# Finding the strain along [0001] under uniaxial stress that gives Fe2SbTe (P-6m2) a chosen Fermi velocity

This section determines the strain along [0001] under uniaxial stress that brings the Fermi velocity of Fe2SbTe (P-6m2) to 3.55 ×10⁵ m/s within 0.01 ×10⁵ m/s. The calculations use PBEsol in FLEUR. The setting must come from the list -1.6, -0.8, 0, +0.8 and +1.6 %, as these are the only values at which a run is possible.

The search opens with a run at -0.8 %. It yields 3.50 ×10⁵ m/s. The value falls short of the target, and one point alone gives no direction. We therefore run at -1.6 % and find 3.55 ×10⁵ m/s. Here the result reaches the target of 3.55 ×10⁵ m/s within the tolerance, and the search ends.